For TiSe3 (P2_1/m), we look for the share of Se replaced by Te that gives a formation energy of -0.708 eV/atom within 0.010 eV/atom. The formation energy is calculated with rev-vdW-DF2, using VASP 6.6.1. The available settings are 0, 33.3, 50, 83.3 and 100 %. Values between them cannot be run.

The first setting tried is 33.3 %, which gives -0.741 eV/atom.

The value is below the target. With only one run we cannot tell which way to move, so we try 83.3 %. The result is -0.573 eV/atom.

The linear estimate from the last two runs is about 43 %. At 50 %, the nearest available setting, the result is -0.685 eV/atom.

The search ends without a match. The target of -0.708 eV/atom lies between the results for the neighbouring settings 33.3 % and 50 %, but neither result is within the tolerance. The closer of the two is 50 %, with -0.685 eV/atom. A straight line between the two results reaches the target at about 43 %.